We look for the biaxial strain in the (0001) plane that brings the band gap of NaLiTaNbO6 (R3) to 5.04 eV, to within 0.01 eV, calculating with HSE06@PBE in GPAW. All structures used here had first been relaxed with PBE. The settings available for the runs were 0, +1.2, +2.4 and +3.6 %, and no others.

The search begins at 0 %, with a result of 5.11 eV.

Because the starting setting was already at the edge of the range, a result that is too high leaves the search with only one direction to move in. Trying +1.2 % next gives 5.04 eV. The result is within the tolerance, so the search is complete after two runs in total.